# Search among crystals that contain potassium for a target volume per atom

Calculations with TM in VASP 6.6.1 were run on 10 crystals that contain potassium, one at a time, to find one whose volume per atom reached 24.998 Å³ within 0.100 Å³. Before the runs, the mean atomic mass of all candidates was available, as follows.

\begin{tabular}{lr}
\hline
candidate & mean atomic mass (u) \\
\hline
KNbO3 (R3m) & 36.0 \\
RbKNb2O6 (I4mm) & 40.6 \\
KTaO3 (Cmmm) & 53.6 \\
KTaO3 (cubic perovskite) & 53.6 \\
K2NbRuO6 (Fm-3m) & 36.8 \\
KLiNb2O6 (R3) & 32.8 \\
KCdP (P4/nmm) & 60.8 \\
K2ZrRuO6 (Fm-3m) & 36.6 \\
KNbO3 (P4mm) & 36.0 \\
KTaO3 (R-3) & 53.6 \\
\hline
\end{tabular}

Previous results for crystals that contain potassium had shown that the volume per atom was mostly larger where the mean atomic mass was higher. This was used to pick candidates.

First candidate: KTaO3 (R-3). Its volume per atom came out as 15.161 Å³.

To bring the value up toward the target, a higher mean atomic mass was tried: KCdP, at 60.8 u, which gave 24.934 Å³.

That matched the target of 24.998 Å³ within the tolerance, and the search among crystals stopped here.